# How the biaxial strain in the (010) plane was adjusted to set the volume per atom of Ba2CoH6O6 (P2_1/c)

The task was to find the biaxial strain in the (010) plane that brought the volume per atom of Ba2CoH6O6 (P2_1/c) to 11.309 Å³, within 0.020 Å³. Each run was a PBE calculation done in the unnamed code. We could only run calculations at 0, +1.2, +2.4 and +3.6 %, so we limited the search to these settings.

At +1.2 %, the first calculation gave 11.169 Å³. We were too low at this stage. Since stretching a crystal usually gives it more volume, we moved to +2.4 %, on the side that should correct this. That run gave 11.302 Å³. That result fell within the tolerance of the target, and we ended the search after two runs.